Among 12 crystals that contain aluminium, one with a longitudinal speed of sound of 5.7 km/s within 0.2 km/s is sought. Each candidate is calculated separately using PET-MAD-S 1.6+D3(BJ) in UPET. The following table gives the volume per atom of every candidate. These values come from earlier calculations.

```
candidate,volume per atom (Å³)
AlSb (zinc blende),29.1
AlGaInSb3 (P3m1),30.6
Al2SbAs (R3m),25.8
ZnAlInS4 (I-4),21.9
Al3Ga3WO12 (R3),9.4
Y4AlGa3N8 (Pm),14.7
YSc2Al2N5 (R-3m),10.6
AlGa3Sb3As (R3m),26.9
Al10GaBN12 (P1),10.0
AlGaIn2As2P2 (Fmm2),23.8
AlCd2AgTe4 (I-42m),32.3
AlGaIn2Sb4 (I-42m),31.5
```

Among crystals that contain aluminium, a larger volume per atom has mostly gone together with a lower longitudinal speed of sound in earlier results, and the choice was made accordingly. AlGaIn2As2P2 is calculated first. Its longitudinal speed of sound is 5.0 km/s. Too low a value calls for a smaller volume per atom. The next candidate, ZnAlInS4 with 21.9 Å³, gives 4.8 km/s. The value for ZnAlInS4 is further from the target than expected from its volume per atom, which shows that volume per atom is not all that counts. Because the result is too low, Y4AlGa3N8 is calculated next, as its volume per atom of 14.7 Å³ is smaller. It gives 5.7 km/s. With this result the search is complete: this crystal is the one required.